Calculations with PET-OMat-S in UPET are used to track down the strain along [0001] under uniaxial stress at which the volume per atom of Zn5SeS4 (R3m) comes to 20.64 Å³, allowing a margin of 0.02 Å³. Runs are available at -2, -1, 0, +1 and +2 % and at no other settings.

A first calculation at 0 % yields 20.87 Å³.

So far the result is too high. Physics offers a guide here: stretching a crystal usually gives it more volume. Following that hint, the next run uses −1 % and yields 20.75 Å³.

A straight line through the last two runs reaches the target at about −1.9 %. The nearest available setting is −2 %, which gives 20.64 Å³.

The result sits close enough to the target to count as a hit, and the search finishes after three runs.